## Picking out one of the crystals of space group Pnma by its formation energy

Among 13 crystals of space group Pnma, I looked for one with a formation energy of -3.65 eV/atom (within 0.10 eV/atom), calculating the candidates one after another with SevenNet-l3i5+D3(BJ) in SevenNet 0.13.0. The mean atomic mass is already known for every candidate and is listed below.

```json
[
  {"candidate": "HfPdSi", "mean atomic mass (u)": 104.33},
  {"candidate": "In2O3", "mean atomic mass (u)": 55.53},
  {"candidate": "CaF2", "mean atomic mass (u)": 26.02},
  {"candidate": "Rb2S", "mean atomic mass (u)": 67.67},
  {"candidate": "YScO3", "mean atomic mass (u)": 36.37},
  {"candidate": "BaH2", "mean atomic mass (u)": 46.45},
  {"candidate": "Cs2O", "mean atomic mass (u)": 93.94},
  {"candidate": "Sb2Te3", "mean atomic mass (u)": 125.26},
  {"candidate": "CdSnO3", "mean atomic mass (u)": 55.82},
  {"candidate": "Sr3SiO", "mean atomic mass (u)": 61.39},
  {"candidate": "Sb2Se3", "mean atomic mass (u)": 96.09},
  {"candidate": "ScBiO3", "mean atomic mass (u)": 60.39},
  {"candidate": "CaSnO3", "mean atomic mass (u)": 41.36}
]
```

The choice of candidates is guided by earlier results for crystals of space group Pnma, in which a higher mean atomic mass has mostly gone together with a higher formation energy.

1. CaF2 was calculated first and gives a formation energy of -4.01 eV/atom.
2. That is too low, so the next candidate should have a mean atomic mass that is higher: YScO3, with 36.37 u. It gives -3.63 eV/atom.

That matches the target of -3.65 eV/atom, and the search ends after two runs.